At what pressure does the mean nearest-neighbour distance of LaLuO3 (P3m1) reach 2.257 Å, to within 0.003 Å? We answer this with calculations using PBEsol in SIESTA. We can carry out runs at 0, 4, 8 and 16 GPa and at no other settings.

Starting at 0 GPa, we find 2.273 Å.

So far the value is too high. Physics gives a clear hint here: pressure usually brings the atoms closer together. Following that hint, we move to 4 GPa and obtain 2.257 Å.

The run at 4 GPa, with 2.257 Å, meets the target, and we stop after two runs.